We want to find the biaxial strain in the (0001) plane at which the volume per atom of Zn2GeSnO6 (R3) comes to 10.661 Å³, to within 0.030 Å³, using PBE calculations in VASP. The calculations can be done at -4.5, -3, -1.5 and 0 % and at no other settings.

Our first calculation was done at -4.5 %. It gives 10.289 Å³. Our current value was too low. Physics helps here: stretching a crystal usually gives it more volume. That fixes the side of the next setting, -3 %, and the run there gave 10.470 Å³. A linear estimate from the two most recent runs gives about -1.4 %. The nearest available setting is -1.5 %, which yields 10.654 Å³. That meets the target of 10.661 Å³ within the tolerance, which ends the search after three runs.